**Setting the band gap of ZrHfO4 (Pmmn) by means of biaxial strain in the (001) plane**

This section looks for the biaxial strain in the (001) plane that gives ZrHfO4 (Pmmn) a band gap of 3.959 eV, within 0.020 eV. All runs use LDA in VASP 6.6.1. Calculations are available only at -1.6, -0.8, 0, +0.8 and +1.6 %.

Run 1 is at 0 % and gives 4.112 eV. The value so far is above the target. The direction of change is not yet known. A second run at -0.8 % gives 4.147 eV.

This step went in the wrong direction. A run on the other side, at +0.8 %, gives 3.969 eV. The target of 3.959 eV is reached within the tolerance. The search ends after three runs.